Goal: among 13 crystals that contain mercury, find one with a maximum zone-centre phonon frequency without LO shift of 160 cm⁻¹ within 7 cm⁻¹. The maximum zone-centre phonon frequency without LO shift is computed with PET-MAD-S 1.6 in UPET 0.3.1 for one candidate after another.

From earlier calculations I already have the bulk modulus of every candidate. They are listed here.

| candidate | structure | bulk modulus (GPa) |
|---|---|---|
| HgSnPN | P3m1 | 70.8 |
| Cd4HgTe5 | R3m | 37.3 |
| Hg5Te2Se2S | R3m | 42.6 |
| Hg5Se2S3 | R3m | 50.3 |
| Zn2CdHg3S6 | P3m1 | 60.8 |
| ZnHg2Te3 | I-4m2 | 42.0 |
| Zn2HgS3 | P3m1 | 67.1 |
| Cd5Hg5Se8S2 | Cm | 48.6 |
| Hg5TeSe4 | I-4m2 | 44.2 |
| Cd2Hg5S7 | R3m | 55.6 |
| ZnHg4S5 | R3m | 57.1 |
| MgHgS2 | P4/mmm | 74.8 |
| Zn5HgTe5Se | P3m1 | 46.6 |

Among crystals that contain mercury, a higher bulk modulus has mostly gone with a higher maximum zone-centre phonon frequency without LO shift in earlier results, so I chose the next candidate on that basis.

1. I began with HgSnPN. Its maximum zone-centre phonon frequency without LO shift comes out as 592 cm⁻¹.
2. The value lies above the target, which points to a lower bulk modulus. The next candidate is ZnHg2Te3, with 42.0 GPa, and it yields 172 cm⁻¹.
3. Since the result is above the target, I picked a crystal with a lower bulk modulus: Cd4HgTe5, at 37.3 GPa. It gives 157 cm⁻¹.

This crystal meets the criterion, so I stopped after three runs.